Target: a mean nearest-neighbour distance of 1.98 Å within 0.03 Å. Candidates: 10 crystals of four elements. Calculations: PBEsol, Quantum ESPRESSO 7.5, one at a time.

Candidates and their known mean atomic mass:

```
candidate	structure	mean atomic mass (u)
ZnAlGaO4	Imma	32
HfNbCr2Mo4	P4/mmm	95
Li2SbPO6	R-3	26
NbCrWN3	Imm2	62
Ca2TiGeAs4	I-4	63
Sr2FeCoO6	Fm-3m	39
RbHfCu3Se4	P-43m	86
Sr2Ca2As2O	Imm2	60
KYZr2O6	P4/mmm	41
Mg2Zn3CdO6	Cm	38
```

Trend for crystals of four elements from earlier results: higher mean atomic mass, mostly larger mean nearest-neighbour distance. The candidates are chosen accordingly. The first candidate is KYZr2O6. Its mean nearest-neighbour distance: 2.19 Å. Since the last result is too high, the next candidate has a lower mean atomic mass: Li2SbPO6, at 26 u, giving 1.78 Å. Linear estimate from the last two results: mean atomic mass about 33 u. Closest remaining candidate: ZnAlGaO4, at 32 u. Result: 1.94 Å. The linear estimate for the mean atomic mass is about 34 u, and of the remaining candidates Mg2Zn3CdO6 comes nearest, with 38 u. It gives 1.98 Å. This crystal is the one sought, and the search ends.